### Selecting from crystals with the rock-salt structure by Fermi velocity

Using Elk with PBEsol+SOC, we go through 10 crystals with the rock-salt structure, one at a time, to find a Fermi velocity of 8.19 ×10⁵ m/s within 0.30 ×10⁵ m/s. The geometries used here come from an earlier relaxation with r2SCAN. For every candidate, the mean atomic mass is already known and listed here.

```
candidate  mean atomic mass (u)
FeSe                      67.41
TiC                       29.94
ZrC                       51.62
TaC                       96.48
GaBi                     139.35
FeO                       35.92
GaP                       50.35
NbC                       52.46
GaAs                      72.32
FeS                       43.95
```

For crystals with the rock-salt structure, earlier results suggest a simple guide: a higher mean atomic mass usually comes with a higher Fermi velocity. The first candidate is FeS, with a Fermi velocity of 2.57 ×10⁵ m/s. With the result below the target, the next choice is TaC, which has a higher mean atomic mass of 96.48 u. Its result is 9.48 ×10⁵ m/s. Too high. We move to GaAs, whose mean atomic mass is lower at 72.32 u, and get 9.55 ×10⁵ m/s. With GaAs, the result went the wrong way, so the mean atomic mass clearly is not the whole story. We keep searching. With the result above the target, the next choice is NbC, which has a lower mean atomic mass of 52.46 u. Its result is 8.08 ×10⁵ m/s. That matches the target of 8.19 ×10⁵ m/s, so this is the crystal we were looking for, found after four runs.